ScN (rock salt): adjusting strain along [110] under uniaxial stress to reach a required volume per atom

We seek the strain along [110] under uniaxial stress for which the calculated volume per atom of ScN (rock salt) equals 11.362 Å³ within 0.020 Å³. All runs use PBEsol in VASP. Runs can be carried out at -2.4, -1.2, 0, +1.2 and +2.4 %, and at no other setting.

The search starts at 0 %. The result there is 11.184 Å³.

The current value is too low, and stretching a crystal usually gives it more volume. Accordingly, +2.4 % is chosen next. It gives 11.352 Å³.

This is within the tolerance, so the search ends.